Which of 12 crystals of space group Cmcm has a maximum zone-centre phonon frequency without LO shift of 652.4 cm⁻¹, within 40.0 cm⁻¹? Maximum zone-centre phonon frequency without LO shift is calculated for one candidate at a time with MACE-MPA-0 in MACE. Each candidate is listed with its known mean atomic mass.

```
candidate	mean atomic mass (u)
LaNbAl2O7	36
BaPdS2O	65
Lu3NbO7	66
Li2AgSb	61
MoB	53
Au2GeP2	106
ZrGa2	77
CeNO4	36
CsBaI3	130
ZrGe2	79
CaSO4	23
HfVH3	46
```

Trend used for selection, valid for crystals of space group Cmcm: a higher mean atomic mass usually goes with a lower maximum zone-centre phonon frequency without LO shift, according to earlier results. First calculated: BaPdS2O, with a maximum zone-centre phonon frequency without LO shift of 407.5 cm⁻¹. Below target. A candidate with a lower mean atomic mass is taken: HfVH3, mean atomic mass = 46 u, giving 1589.1 cm⁻¹. A straight line through the last two results puts the target at a mean atomic mass of about 61 u. Of the candidates left, Li2AgSb comes nearest, at 61 u, and it gives 347.5 cm⁻¹. Fitting a straight line to the last two points gives a mean atomic mass of about 57 u. MoB, at 53 u, is the nearest match left. It yields 674.8 cm⁻¹. With 674.8 cm⁻¹, MoB meets the target of 652.4 cm⁻¹ after four runs.